# Finding the biaxial strain in the (0001) plane that gives GaInSe2 (P6_3mc) the wanted band gap

Problem: at which biaxial strain in the (0001) plane does the band gap of GaInSe2 (P6_3mc) reach 1.30 eV, to within 0.02 eV? We answer this with HSE06@PBE calculations in GPAW. Before the calculations, all structures were relaxed with a different method, PBE+D3(BJ). Keep in mind that calculations are available only at -1.5, -1, -0.5 and 0 %, so the answer has to be one of these settings.

We start at 0 % and obtain 1.09 eV. A value that is too low at an extreme setting leaves only one direction open. Accordingly, -0.5 % was examined next, and it gave 1.20 eV. Fitting a straight line to the last two results suggests -0.95 %. Rounding to the nearest available setting, we run -1 % and get 1.31 eV. The result lies within the tolerance, and we are done.